Finding the pressure at which AlGaIn2O6 (P-6m2) reaches a target band gap

At what pressure is the band gap of AlGaIn2O6 (P-6m2) 4.17 eV, to within 0.02 eV? We find out with G0W0@PBEsol calculations in VASP. These calculations use structures relaxed earlier with LDA. Runs are possible only at 0, 2, 4 and 8 GPa.

The first try uses 0 GPa and yields 3.79 eV.
The opening run takes an extreme setting. Its value comes out too low, so only the settings on one side stay in play. Next is 4 GPa, which gives 3.98 eV.
By a straight line through the two latest runs, the target falls at about 8.0 GPa. The closest setting, 8 GPa, yields 4.16 eV.
The result is close enough to the target of 4.17 eV. The search stops here.